### Finding a suitable minimum direct gap among films with (100) faces

The aim is to find, among 11 films with (100) faces, a crystal whose minimum direct gap is 3.5 eV to within 0.1 eV. Candidates were calculated one after another using HSE06 in the unnamed plane-wave code.

The following table lists the mean nearest-neighbour distance of each candidate, taken from earlier calculations.

| candidate | crystal structure | film | mean nearest-neighbour distance (Å) |
|---|---|---|---|
| Cd2SiSnP4(100) | I-4 | 14.4 Å | 2.36 |
| SrO2(100) | Cmcm | 5.2 Å | 1.80 |
| Mg2AlAgS4(100) | I-42m | 5.7 Å | 2.28 |
| ScHfTaO6(100) | P4_2nm | 7.2 Å | 1.95 |
| Ba2Cu2O3(100) | C2/m | 12.9 Å | 1.98 |
| SrAlGaSe4(100) | P4/nbm | 15.3 Å | 2.52 |
| Zn3Hg2Se5(100) | Imm2 | 8.2 Å | 2.46 |
| CdHgS2(100) | Pna2_1 | 3.6 Å | 2.46 |
| TeO2(100) | P2_12_12_1 | 4.3 Å | 1.88 |
| Ca2PtO4(100) | Pbam | 8.6 Å | 2.07 |
| Ba2HfSe4(100) | I4/mmm | 5.1 Å | 2.76 |

Within films with (100) faces, the mean nearest-neighbour distance and the minimum direct gap have mostly moved in opposite directions in earlier results, those with a larger mean nearest-neighbour distance having a smaller minimum direct gap. The next candidate is chosen accordingly.

The value obtained for TeO2(100), the starting candidate, is 4.8 eV. To lower the result, a candidate with a larger mean nearest-neighbour distance is needed. Ca2PtO4(100), at 2.07 Å, gives 1.6 eV. The last two results define a straight line. It reaches the target at a mean nearest-neighbour distance of about 1.96 Å. Among those left, ScHfTaO6(100) is closest, at 1.95 Å, and gives 5.2 eV. Linear estimate from the last two results: a mean nearest-neighbour distance of about 2.01 Å. The closest remaining candidate is Ba2Cu2O3(100), at 1.98 Å. It gives 3.5 eV. This is the crystal that was looked for, and the search concludes after four runs.